The aim is to identify one of 11 crystals of space group P-43m with a band gap of 0.710 eV, accurate to 0.100 eV, and r2SCANh calculations in VASP 6.6.1 are carried out candidate by candidate. The geometries entering these calculations stem from an earlier relaxation with PBEsol.

The mean atomic mass of every candidate is already known and is listed in the following table.

| candidate | mean atomic mass (u) |
|---|---|
| Zn4SeS3 | 54.58 |
| Sc3AlN4 | 27.23 |
| GaIn3Sb4 | 112.65 |
| Al4Sb3As | 68.52 |
| Au4PF | 139.64 |
| Ti4Pt4Sn3Pb | 127.93 |
| Au4AsF | 146.97 |
| Li4ZnCd3As4 | 60.84 |
| In4Sb3As | 112.44 |
| Cd3HgTe4 | 131.03 |
| CdHg3Te4 | 153.07 |

Earlier results for crystals of space group P-43m point to a common trend: where the mean atomic mass is higher, the band gap is mostly smaller. This relation guided the choice of candidates.

1. Beginning with Sc3AlN4, one obtains a band gap of 3.759 eV.
2. The value lies above the target, which points to a candidate whose mean atomic mass is higher. For Au4AsF, with 146.97 u, the result is 1.116 eV.
3. Too high a result leads next to CdHg3Te4, whose mean atomic mass of 153.07 u is higher, and the calculation gives 0.436 eV.

In this case the search was unsuccessful. Its guiding rule and the data gathered indicate that the wanted crystal would have a mean atomic mass between 146.97 u and 153.07 u. Because no untested candidate lies within that interval, the search stopped at this point, with CdHg3Te4's value of 0.436 eV as the nearest result.